I search 14 crystals that contain selenium for a minimum direct gap of 1.519 eV, within 0.070 eV. Each candidate gets its own G0W0@r2SCAN calculation in VASP 6.6.1. Before these calculations, HSE06+D3 serves to relax the crystal structures.

Each candidate's mean atomic mass, already known beforehand, is in the table below.

```
candidate           mean atomic mass (u)
Al2TeSe (P-6m2)                     65.1
Bi3SbTe4Se2 (Pm)                   141.7
InSe (P6_3/mmc)                     96.9
In2TeSe (P-6m2)                    109.1
Ga2TeSe (P-6m2)                     86.5
Ga8Se5S3 (P3m1)                     65.6
Ga7InTe3Se5 (P3m1)                  86.3
W2TeSe2S (P3m1)                    114.2
GaSe (R3m)                          74.3
H2SeC4N (P2_1/c)                    17.9
In2TeSe (P-3m1)                    109.1
InSe (R3m)                          96.9
Mo4Se7S (R3m)                       80.7
AlIn2Se3 (P1)                       82.3
```

The choice follows a trend from earlier results for crystals that contain selenium: a higher mean atomic mass mostly comes with a smaller minimum direct gap.

My first calculation is for In2TeSe (P-3m1) and gives 1.143 eV. Since the result lies below the target, I pick InSe (P6_3/mmc), whose mean atomic mass is lower at 96.9 u. It gives 1.499 eV. It falls within the tolerance, so this crystal is the one, found after two runs.